Which of 10 crystals of two elements has a band gap of 0.778 eV, within 0.100 eV, was determined by calculating the band gap of the candidates one by one with vdW-DF-cx in Quantum ESPRESSO. Prior to these calculations, all structures were relaxed at the r2SCAN+rVV10 level.

The following table gives the known mean atomic mass for each candidate.

```
candidate	mean atomic mass (u)
WS2 (P6_3/mmc)	82.65
BN (P6_3/mmc)	12.41
WTe2 (P6_3/mmc)	146.35
BN (wurtzite)	12.41
MoTe2 (P6_3/mmc)	117.05
SnS (Cmcm)	75.38
BN (P-6m2)	12.41
BN (Fmm2)	12.41
BN (zinc blende)	12.41
WSe2 (P6_3/mmc)	113.93
```

Among crystals of two elements, a higher mean atomic mass has been found in earlier results to go mostly with a smaller band gap, and the selection was guided accordingly.

1. A value of 3.408 eV was obtained for the first candidate, BN (Fmm2).
2. Since the value exceeded the target, WS2, with a higher mean atomic mass of 82.65 u, was calculated next, yielding 1.023 eV.
3. The value being above the target, the next candidate was WSe2, which has a higher mean atomic mass (113.93 u). It gave 1.002 eV.
4. A crystal with a higher mean atomic mass was required, since the result was too high. For MoTe2, with 117.05 u, the calculation yielded 0.709 eV.

With this value, the crystal sought was found, and no further candidates were examined.